**Finding the strain along [001] under uniaxial stress that gives Zr3Hf3N4 (C2/m) a chosen density**

The question here is at which strain along [001] under uniaxial stress the density of Zr3Hf3N4 (C2/m) reaches 9.991 g/cm³, to within 0.020 g/cm³. We answer it with PBE calculations in VASP 6.6.1. The available settings are -3, -1.5, 0, +1.5 and +3 %. Any answer therefore has to be one of these values.

At 0 %, the starting point, the calculation yields 10.058 g/cm³.

The result so far is too high. Since stretching a crystal usually lowers its density, the next setting should lie on the side that corrects this, so we ran +1.5 %, which gave 9.978 g/cm³. That is close enough to the target of 9.991 g/cm³, and no further runs were needed. In total the search took two runs.